## Data on crystals that contain hydrogen: selection by effective hole mass

Which of 11 crystals that contain hydrogen has an effective hole mass of 1.087 mₑ, within 0.040 mₑ? The effective hole mass is calculated for one candidate at a time, with LDA in SIESTA. The band gap of each candidate, known from earlier calculations, is listed in the following table.

| candidate | structure | band gap (eV) |
|---|---|---|
| Na4H3I | Pm-3m | 2.8 |
| Na2HI | P4/mmm | 2.7 |
| LiHO | P4/nmm | 4.2 |
| Li2PdH4 | I4/mmm | 0.9 |
| RbH | rock salt | 2.4 |
| Mg3SbH3 | Pm-3m | 1.3 |
| BaCaLi2H6 | Fm-3m | 1.5 |
| Na2CaH2Cl2 | P4/mmm | 2.2 |
| BaLiH3 | cubic perovskite | 2.0 |
| CaLiH3 | cubic perovskite | 0.7 |
| Mg3AsH3 | Pm-3m | 1.8 |

Earlier results for crystals that contain hydrogen show that those with a larger band gap mostly have a larger effective hole mass. This was used to guide the choice of candidates. The search begins with BaCaLi2H6, which gives 0.254 mₑ. Since the value is too low, a candidate with a larger band gap is chosen. Na4H3I (2.8 eV) gives 1.171 mₑ. A straight line through the last two results puts the target at a band gap of about 2.7 eV. Of the remaining candidates, Na2HI comes closest (2.7 eV), and it gives 1.070 mₑ. The target of 1.087 mₑ is matched within the tolerance by this crystal, and the search was closed after three runs.